Biaxial strain in the (001) plane needed for the target volume per atom of NbSnTe2Se2 (P2/m)

At which biaxial strain in the (001) plane does the volume per atom of NbSnTe2Se2 (P2/m) come to 25.89 Å³, within 0.08 Å³? We answer this with PBE+D3(BJ) calculations in VASP 6.6.1. Runs are possible only at -4.5, -3, -1.5 and 0 %.

The first result, at 0 %, is 26.44 Å³. The value so far is too high. Since stretching a crystal usually gives it more volume, the next run used -1.5 %, which gave 25.85 Å³. This is within tolerance of the target, so the search ends. Interpolated between runs, exactly 25.89 Å³ corresponds to about -1.40 %.